Searching among crystals that contain arsenic for a prescribed effective electron mass

We seek, among 8 crystals that contain arsenic, a crystal with an effective electron mass of 0.047 mₑ to within 0.009 mₑ. Each candidate is calculated in turn with PBE, using Elk. As a starting point, the following table lists the band gap for each candidate, as known from earlier calculations.

| candidate | band gap (eV) |
|---|---|
| Al2SbAs (P-4m2) | 0.68 |
| AlInAsP (Pmm2) | 0.89 |
| Al4Sb3As (P-43m) | 0.74 |
| Al2In2SbAs2P (Pmm2) | 0.39 |
| AlAs (zinc blende) | 1.51 |
| Al3SbAsP (P3m1) | 0.56 |
| Al4As3P (P-43m) | 1.39 |
| BAs (wurtzite) | 1.16 |

The candidates are chosen with a rule drawn from earlier results for crystals that contain arsenic, in which those with a larger band gap have mostly shown a larger effective electron mass.

1. We begin with Al4Sb3As, for which the calculation gives 0.172 mₑ.
2. Since the result exceeds the target, we turn to a smaller band gap and take Al2In2SbAs2P, with 0.39 eV, which gives 0.051 mₑ.

This is the crystal that was sought, and the search ends here.